We set out to find which biaxial strain in the (0001) plane gives Li7NbO6 (R3) a minimum direct gap of 4.11 eV, within 0.01 eV, by calculating with PBEsol in VASP 6.6.1. Only certain settings are open to the calculations here, namely -2, -1, 0, +1 and +2 %.

At 0 %, the starting point, the result is 4.05 eV.

The result lies below the target. To learn which way to move, we need a second point, so the next run is at −1 %. It comes out at 4.09 eV.

The direction was right but the step too short, so the next run goes further, to −2 %, and yields 4.11 eV.

That is within the tolerance, so the search stops here.